The task was to find the strain along [001] under uniaxial stress that brought the uniaxial stress of MoP2 (C2/m) to -3.33 GPa, within 0.80 GPa. Each run was an r2SCAN+SOC calculation done in the unnamed plane-wave code. We could only run calculations at -2.4, -1.2, +1.2 and +2.4 %, so we limited the search to these settings.

We started at +2.4 % and got 7.62 GPa. We were too high at this stage. Since more stretching needs more tensile stress, we moved to -1.2 %, on the side that should correct this. That run gave -3.85 GPa. This met the target of -3.33 GPa within the tolerance, so we stopped. Interpolating between the runs, we estimated that exactly -3.33 GPa would be reached at about -1.04 %.